I wanted to know at which biaxial strain in the (001) plane the density of Zr3HfO8 (P-4m2) reaches 7.04 g/cm³, within 0.02 g/cm³. I answered this with calculations using PBE in Quantum ESPRESSO 7.5. Only the settings -1.5, -0.75, 0, +0.75 and +1.5 % are open to calculation here.

The first run, at +0.75 %, gives 6.90 g/cm³. The current value is too low. From physics, stretching a crystal usually lowers its density. The next setting is therefore 0 %, and there the value is 6.99 g/cm³.

The linear estimate from the last two runs is about −0.42 %. I used −0.75 %, the nearest setting available, and it gives 7.07 g/cm³. I stopped without a setting that matches. The target, 7.04 g/cm³, falls between the results at −0.75 % and 0 %, which are adjacent, and neither is close enough. The nearest result belongs to −0.75 % and is 7.07 g/cm³. Joining the two results by a straight line, I estimate that 7.04 g/cm³ would be reached at about −0.47 %.